The task: find one of 10 crystals of space group I-42d whose volume per atom is 29.73 Å³, within 0.70 Å³. We calculate candidates one by one with LAK in VASP. Each candidate comes with a known mean atomic mass, listed below.

```
candidate,mean atomic mass (u)
MgGeN2,31.2
ZnGeAs2,72.0
SiGe2Pb,95.1
CdSiP2,50.6
AgBS2,45.7
GaAuTe2,130.5
CdGeP2,61.7
InAgSe2,95.2
MgGeAs2,61.7
MgSiN2,20.1
```

For crystals of space group I-42d, earlier results link the two properties: when the mean atomic mass is higher, the volume per atom is mostly larger. We choose candidates with this in mind. Candidate one is AgBS2. The calculation gives 16.83 Å³. Too low. SiGe2Pb has a higher mean atomic mass, 95.1 u. Its result is 27.38 Å³. The linear estimate gives a mean atomic mass of about 106.1 u. Of the crystals left, InAgSe2 lies nearest, at 95.2 u. We get 29.78 Å³. That matches the target of 29.73 Å³, and we stop here after three runs.